### In search of the right biaxial strain in the (001) plane: the volume per atom of Fe3CoNi8 (Pmmm)

Calculations with MACE-MPA-0, performed in MACE, are used to locate the biaxial strain in the (001) plane at which Fe3CoNi8 (Pmmm) has a volume per atom of 10.924 Å³, within 0.020 Å³. Within this study, a crystal can be computed at -3.6, -2.4, -1.2 and 0 % only.

The first run, at 0 %, gives 11.177 Å³.
It is well established that stretching a crystal usually gives it more volume. As the current result was too high, the setting -2.4 % was the sensible next choice, and it returned 10.926 Å³.
With this result inside the tolerance, the search is complete after two runs.